The target is a minimum direct gap of 3.29 eV for Ga2O3 (R-3c), within 0.03 eV. I varied the biaxial strain in the (0001) plane and calculated each setting with RPBE in SIESTA. The crystal structures had been relaxed beforehand with PBEsol, a different method from the one used here. I can only run it at -1.6, -0.8, 0, +0.8 and +1.6 %.

The first run, at 0 %, gives 3.10 eV. That lies below the target. A second run at -1.6 % was needed to find the direction. It gives 3.30 eV. This one is within the tolerance. The search is finished.